Finding a wanted surface energy among films with (001) faces

I used PET-OMat-S in UPET 0.3.1 to find which of 12 films with (001) faces reaches a surface energy of 0.939 J/m². The tolerance was 0.090 J/m², and each run covered one candidate. Here is the mean nearest-neighbour distance of each candidate, taken from earlier calculations.

```
candidate    crystal structure    film  mean nearest-neighbour distance (Å)
RuWO4(001)             P-42_1m  17.0 Å                                 1.95
YB12(001)                Fm-3m   7.5 Å                                 1.76
PdGe(001)                 Pnma  12.4 Å                                 2.52
Mn(001)                    fcc   7.0 Å                                 2.51
In2WO6(001)           P4_2/mnm  19.3 Å                                 2.00
GaAs(001)                 Pa-3  10.4 Å                                 2.44
NbC(001)             rock salt  11.2 Å                                 2.18
Ta3N5(001)                Cmcm  10.2 Å                                 1.96
Cs2Mo(001)                Pnma   6.3 Å                                 4.02
FeSi(001)                P2_13  11.1 Å                                 2.29
Zr2Hf3(001)               C2/m  14.5 Å                                 3.08
SrS(001)             rock salt  14.9 Å                                 3.00
```

For films with (001) faces, earlier results link the two properties in opposite directions. Those with a larger mean nearest-neighbour distance mostly have a lower surface energy. I picked candidates on that basis.

The search began with RuWO4(001). That gives 1.861 J/m². The value is too high. Next came PdGe(001), with a larger mean nearest-neighbour distance of 2.52 Å. That gives 0.995 J/m². So this is the crystal that meets 0.939 J/m².